Calculations with PBE+D3(BJ) in GPAW 26.7.0 were used to find the biaxial strain in the (0001) plane at which the band gap of MoTeSe (R3m) is 0.490 eV, within 0.008 eV. Only 0, +1, +2 and +3 % can be run, and nothing in between.

First run, at +1 %: 0.523 eV. That is too high, and one run does not show which direction helps, so I ran +2 % as well: 0.493 eV. That is close enough to 0.490 eV to be within the tolerance, so no further runs are needed.